# Crystals of space group Pm-3m: looking for a given mean nearest-neighbour distance

The task is to find which of 13 crystals of space group Pm-3m has a mean nearest-neighbour distance of 2.6026 Å, within 0.0300 Å. We calculate the mean nearest-neighbour distance for one candidate at a time with AM05 in Quantum ESPRESSO 7.5. The following table gives the known mean atomic mass for each candidate.

| candidate | mean atomic mass (u) |
|---|---|
| S | 32.1 |
| La3InC | 108.7 |
| Li8S3O | 14.0 |
| Ca3SnO | 51.0 |
| Ca3SiO | 32.9 |
| Zn4TeSe3 | 78.3 |
| Ca4TeSe3 | 65.6 |
| CaB6 | 15.0 |
| Cs3TeF | 109.1 |
| MgHf3N4 | 77.0 |
| Zn3SbAs | 78.6 |
| Sc3GeSn | 65.2 |
| Ca3SbAs | 63.4 |

For crystals of space group Pm-3m, earlier results suggest that the mean atomic mass and the mean nearest-neighbour distance rise together: a higher mean atomic mass mostly means a larger mean nearest-neighbour distance. The choice of candidate follows this rule. We start with Sc3GeSn, which gives 2.6838 Å. We are above the target. The next crystal, Ca3SbAs, has a lower mean atomic mass (63.4 u) and gives 2.9418 Å. The result for Ca3SbAs breaks the rule of thumb, a reminder that the mean atomic mass is not the only factor. The search continues. Since the result is too high, the next candidate should have a lower mean atomic mass. We take S (32.1 u) and get 2.5395 Å. A linear estimate from the last two results points to a mean atomic mass of roughly 37.0 u. The closest candidate left is Ca3SiO, at 32.9 u, which gives 2.5291 Å. The result for Ca3SiO breaks the rule of thumb, a reminder that the mean atomic mass is not the only factor. The search continues. To bring the result up, we choose Ca3SnO, whose mean atomic mass of 51.0 u is higher. Its result is 2.5929 Å. This is the crystal we were looking for, so the search stops here.